Which of 10 crystals that contain germanium has a maximum zone-centre phonon frequency without LO shift of 515.00 cm⁻¹, within 10.00 cm⁻¹? We calculate the maximum zone-centre phonon frequency without LO shift one candidate at a time with LDA in CP2K. Below, every candidate appears with its known mean atomic mass.

| candidate | structure | mean atomic mass (u) |
|---|---|---|
| ZnCu2GeTe4 | I-42m | 96.9 |
| GaTlGe2Te2 | R3m | 112.4 |
| Si3Ge | Pmc2_1 | 39.2 |
| GeBi2Se4 | R-3m | 115.2 |
| In2GeTe3S | R3m | 102.4 |
| Cu2HgGeTe4 | I-42m | 113.8 |
| GeSn | wurtzite | 95.7 |
| Ge5C3 | P-43m | 49.9 |
| SiGe2Sn3 | P3m1 | 88.2 |
| HgGeTeSe | P4/mmm | 119.9 |

Guiding the search is a trend seen earlier in crystals that contain germanium, whose members with a higher mean atomic mass mostly show a lower maximum zone-centre phonon frequency without LO shift.

For HgGeTeSe, the first candidate, the result is 141.39 cm⁻¹.

Below target, so we choose a lower mean atomic mass. Ge5C3 (49.9 u) gives 625.53 cm⁻¹.

The value lies above the target. Next is SiGe2Sn3, whose mean atomic mass of 88.2 u is higher, and it gives 346.51 cm⁻¹.

The search ends without a match. Going by the results so far and the rule that guided the search, the wanted crystal should have a mean atomic mass between 49.9 u and 88.2 u, but none of the untried candidates falls in that range. The closest result came from Ge5C3, at 625.53 cm⁻¹.